This page records a search among 12 crystals of three elements for a band gap of 2.23 eV, with a tolerance of 0.20 eV. Each candidate is calculated in turn with r2SCAN in the unnamed code.

Earlier calculations give the following formation energies for the candidates.

| candidate | formation energy (eV/atom) |
|---|---|
| LaVO4 (I4_1/amd) | -3.2885 |
| CsSb4F13 (I-4) | -2.5895 |
| BaZnF4 (Cmc2_1) | -3.4076 |
| ZrV6N7 (R-3) | -1.2448 |
| Ac2ZnPb (Heusler) | -0.4410 |
| ScAlN2 (P-6m2) | -1.6231 |
| LaAl2As2 (P-3m1) | -0.6536 |
| Na3PO4 (Pnma) | -2.3550 |
| Sr3Ta2O8 (R-3m) | -3.2148 |
| Cs3AlF6 (Fm-3m) | -3.4125 |
| SrCa3O4 (Pm-3m) | -3.1151 |
| BiPO4 (Cmmm) | -1.3413 |

In earlier work on crystals of three elements, the band gap has generally been smaller where the formation energy is higher, so we pick candidates with that in mind.

1. The first candidate is Sr3Ta2O8, and its band gap comes out as 4.88 eV.
2. Since the value is too high, a crystal with a higher formation energy comes next. That is Na3PO4, at -2.3550 eV/atom, and it yields 4.51 eV.
3. The result is too high. Choosing a higher formation energy, we take BiPO4, whose formation energy is -1.3413 eV/atom, and get 0.00 eV.
4. From a straight line through the last two results, the formation energy we want is about -1.8425 eV/atom. The nearest remaining candidate is ScAlN2 (-1.6231 eV/atom), giving 2.23 eV.

This crystal is the one sought, which ends the search after four runs.